### V (bcc): setting the mean nearest-neighbour distance by share of V replaced by Cr

For V (bcc), the question is which share of V replaced by Cr gives a mean nearest-neighbour distance of 2.4729 Å, to within 0.0060 Å. It is answered with PBEsol calculations in VASP 6.6.1. The choice of setting is confined to 0, 25, 50, 75 and 100 %.

The search starts at 25 %, which gives 2.5258 Å.

As the value is too high and the direction is not yet known, the next run is at 75 %. It yields 2.4622 Å.

The results at 25 % and 75 % lie either side of the target, so 50 % comes next. It returns 2.4915 Å.

Between 50 % and 75 % the result crosses 2.4729 Å, but no available setting gets close enough. The nearer of the two is 75 % (2.4622 Å). A straight-line estimate places the target at about 66 %.